**Biaxial strain in the (110) plane as a handle on the maximum zone-centre phonon frequency without LO shift of TiAlIrRu (P4mm)**

For TiAlIrRu (P4mm), we want the biaxial strain in the (110) plane that gives a maximum zone-centre phonon frequency without LO shift of 372 cm⁻¹ within 2 cm⁻¹. Calculations with PBEsol in GPAW settle this. The set of possible settings is limited to 0, +1.2, +2.4 and +3.6 %.

Starting at +1.2 %, we get 396 cm⁻¹. We are above the target and cannot yet tell which way to move, so we run at 0 %. The result is 408 cm⁻¹. A straight line through the two latest results hits the target at about +3.6 %. The closest setting is +3.6 %, with a result of 373 cm⁻¹. This meets the target of 372 cm⁻¹ within the tolerance, so no further runs are needed. In total the search took three runs.